### Search over strain along [100] under uniaxial stress for a target mean nearest-neighbour distance of Ga2PN (P-4m2)

The mean nearest-neighbour distance of Ga2PN (P-4m2) was to be brought to 2.1170 Å, within 0.0010 Å, by choice of the strain along [100] under uniaxial stress. The runs used optB88-vdW in VASP. Only the settings -3.6, -2.4, -1.2 and 0 % were available for the runs.

The first run, at 0 %, gave 2.1245 Å.
The value so far was too high. Since stretching a crystal usually moves its atoms apart, the next run used −2.4 %, which gave 2.1099 Å.
The last two runs, joined by a straight line, met the target near −1.2 %. The next run used −1.2 %, as near as was available, and gave 2.1170 Å.
The value lay within the tolerance, which ended the search.